Calculations with LDA in SIESTA were made for one candidate after another, to find among 12 films that contain tin one with an electron affinity of 3.796 eV within 0.050 eV. Structural relaxation had been carried out earlier with a different method, PBE.

Before the search, the band gap of each candidate was known from earlier calculations. The values were these.

| candidate | crystal structure | film | band gap (eV) |
|---|---|---|---|
| SnPbTeSe(11-20) | R3m | 8.9 Å | 0.811 |
| ScAuSn(110) | half-Heusler | 4.6 Å | 0.470 |
| SnTe(110) | rock salt | 13.6 Å | 0.457 |
| Si2Ge2SnC(010) | Cm | 7.4 Å | 0.259 |
| SnPbSeS(11-20) | R3m | 12.8 Å | 0.881 |
| SiGeSn2(11-20) | P3m1 | 8.6 Å, H-capped | 0.886 |
| Si2GeSn(11-20) | R3m | 4.1 Å, H-capped | 1.922 |
| Si5Sn(11-20) | P3m1 | 4.0 Å, H-capped | 2.003 |
| Ge3Sn(100) | Pmn2_1 | 4.2 Å, H-capped | 2.513 |
| Si2Sn(100) | I-4m2 | 8.3 Å, H-capped | 0.778 |
| Si2Ge3Sn(11-20) | P3m1 | 8.2 Å, H-capped | 1.053 |
| Rb2SnF6(10-10) | P-3m1 | 16.1 Å | 4.892 |

Earlier results for films that contain tin had shown that those with a larger band gap mostly had a smaller electron affinity. This guided the choice of candidates. The first candidate, Si2GeSn(11-20), gave an electron affinity of 3.183 eV. This was too low, so a crystal with a smaller band gap came next: SnTe(110), with 0.457 eV. It gave 4.224 eV. A straight line through the last two results put the target at a band gap of about 1.059 eV. Of the remaining candidates, Si2Ge3Sn(11-20) (1.053 eV) came nearest and gave 3.575 eV. A linear estimate through the last two results suggested a band gap near 0.850 eV. The nearest remaining candidate, SnPbSeS(11-20) at 0.881 eV, yielded 3.809 eV. This was the crystal that had been looked for, and the search ended.